I wanted to know at which share of Hf replaced by Zr the formation energy of Hf3Te2Se2S2 (C2) reaches -1.481 eV/atom, within 0.002 eV/atom. I answered this with calculations using r2SCAN+D3(BJ) in the unnamed plane-wave code. Only the settings 0, 33.3, 66.7 and 100 % are open to calculation here.

At 0 %, the first run gives -1.462 eV/atom. The first run was at an extreme setting and gave a value that was too high. Only settings on one side of it remain, so I continued with 33.3 %, which gives -1.471 eV/atom.

Taking the last two runs and joining them by a straight line gives about 70 % for the target. Running 66.7 %, the closest available, gives -1.481 eV/atom. I accepted this value, since it lies within the tolerance, and made no further runs.